### On the biaxial strain in its plane required for a given maximum zone-centre phonon frequency without LO shift in NbSe2 (single layer)

Using VASP and r2SCAN, a series of runs was performed on NbSe2 (single layer) to locate the biaxial strain in its plane at which its maximum zone-centre phonon frequency without LO shift equals 310 cm⁻¹ within 2 cm⁻¹. The setting may take the values -2.4, -1.2, 0, +1.2 and +2.4 % and no others.

The value obtained at 0 %, the starting point, is 295 cm⁻¹. As the value falls short of the target and the direction is not yet known, the next run is placed at +1.2 %. It gives 285 cm⁻¹. Reversing direction to −1.2 % gives 302 cm⁻¹, as the previous step had led away from the target. A linear estimate from the last two results places the target near −2.3 %, so the next run is made at −2.4 %, yielding 309 cm⁻¹. The tolerance is satisfied with this run, which concludes the search after four runs.